Among 8 crystals of space group P3m1 that contain tellurium, a crystal with a band gap of 1.31 eV, within 0.05 eV, is sought. Candidates are calculated one after another with PBEsol+D3, using GPAW. All calculations used structures that had previously been relaxed with PBEsol. The candidates are listed below together with their mean atomic mass, which is known in advance.

```
candidate   mean atomic mass (u)
Zn3Te2Se                    88.4
MgCd2Te3                   105.3
Hg3Te2Se                   156.0
Mg4TeSe3                    57.7
Cd2HgTe2Se                 126.6
Zn6TeSe4S                   72.3
Cd3Te2Se                   111.9
Zn4TeSe3                    78.3
```

The choice of the next candidate is guided by earlier results for crystals of space group P3m1 that contain tellurium, in which a higher mean atomic mass is mostly accompanied by a smaller band gap.

The first candidate is Cd2HgTe2Se, with a calculated band gap of 0.00 eV.

This is below the target, so a crystal with a lower mean atomic mass is taken next. The choice is Mg4TeSe3, whose mean atomic mass is 57.7 u, and it gives 1.48 eV.

The straight line defined by the two most recent results reaches the target at a mean atomic mass near 65.6 u. Accordingly, Zn6TeSe4S is calculated next, its mean atomic mass of 72.3 u being the closest among those left. The result is 0.38 eV.

After three runs, the search ends without a crystal at the target of 1.31 eV. The results obtained and the search rule place the expected mean atomic mass between 57.7 u and 72.3 u, but no candidate that remains untested lies in that range. The nearest value was recorded for Mg4TeSe3, at 1.48 eV.